## Al2In2SbP3 (Amm2): the share of P replaced by As that gives a wanted formation energy

Question: which share of P replaced by As gives Al2In2SbP3 (Amm2) a formation energy of -0.240 eV/atom, to within 0.001 eV/atom? Runs with UPET 0.3.1 at the PET-OMAD-S level settle it. The possible settings are 0, 33.3, 66.7 and 100 %, and no others.

First result: -0.252 eV/atom, at 0 %. With the first run at an extreme setting and its value too low, the search can only continue to one side. 33.3 % gives -0.240 eV/atom. The target, -0.240 eV/atom, is met within tolerance, and the search ends.